Search among point defects in crystals that contain indium for a target maximum gap near the Fermi level

Goal: find which of 10 point defects in crystals that contain indium has a maximum gap near the Fermi level of 2.02 eV, within 0.05 eV. Candidates are calculated one at a time with PBE in SIESTA.

The table lists the change in volume per atom of each candidate as obtained in earlier calculations.

| candidate | crystal structure | defect | change in volume (%) |
|---|---|---|---|
| Sc4AlInN6 | Cm | 12.5% Cd | 1.6 |
| In2O3 | R-3c | 12.5% Si | -4.1 |
| InHF2 | P4/mmm | Sn-doped, cell of 32 atoms | 1.6 |
| ZnIn2O4 | spinel | 25% Ge | -2.0 |
| ScGa2InO6 | R3 | 12.5% Sn | 2.6 |
| InGaZnO4 | R3m | F-doped, cell of 28 atoms | 2.3 |
| In5AsP4 | I-4m2 | 20% Cd | -0.6 |
| ScInSi2O7 | C2 | N-doped, cell of 33 atoms | 0.7 |
| Sc2InN3 | P-3m1 | C-doped, cell of 24 atoms | 1.0 |
| AlInP2 | P3m1 | 16.7% Zn | -0.2 |

For point defects in crystals that contain indium, earlier results link a larger change in volume per atom mostly to a larger maximum gap near the Fermi level. The next candidate is chosen accordingly.

1. The first candidate is In2O3 with 12.5% Si, with a maximum gap near the Fermi level of 0.54 eV.
2. Too low. We move to a larger change in volume per atom and take Sn-doped InHF2 (1.6 %), which gives 0.75 eV.
3. The result is below the target, so the next candidate has a larger change in volume per atom. ScGa2InO6 with 12.5% Sn, at 2.6 %, gives 2.03 eV.

That matches the target of 2.02 eV, so this crystal is the one sought. The search ends after three runs.